For TiTaNb2Si4 (Pmm2), we look for the strain along [100] under uniaxial stress at which the mean nearest-neighbour distance comes to 2.5876 Å, allowing a deviation of 0.0010 Å. Each run uses PBEsol in VASP. Calculations are available only at the following settings: -2, -1, 0, +1 and +2 %.

A first calculation at 0 % returns 2.5996 Å. So far the value is above the target. A second point at -2 % gives 2.6129 Å. Drawing a straight line through the last two points gives an estimate of about +1.8 %. We run the nearest setting, +2 %, and get 2.5876 Å. This is within the tolerance, so the search ends.